Here is the question. At which pressure does the volume per atom of PbBi2Te4 (I-4m2) reach 32.53 Å³, within 0.20 Å³? We answer it with PBE calculations in the unnamed code. There are runs at 0, 1.5, 3 and 6 GPa. Those are the only settings we can use.

Start with 0 GPa. The value comes out at 37.22 Å³.

The value came out too high. What we know is that pressure lowers the volume per atom. So 1.5 GPa is the sensible next step. It gives 35.74 Å³.

A linear estimate from the last two points puts the target near 4.8 GPa. We run at 6 GPa, the closest available setting. That gives 32.59 Å³.

That is close enough to the target. The search took three runs.

The table below lists every run described so far. They appear in the order in which they were done.

<table>
<tr><th>pressure (GPa)</th><th>volume per atom (Å³)</th></tr>
<tr><td>0</td><td>37.22</td></tr>
<tr><td>1.5</td><td>35.74</td></tr>
<tr><td>6</td><td>32.59</td></tr>
</table>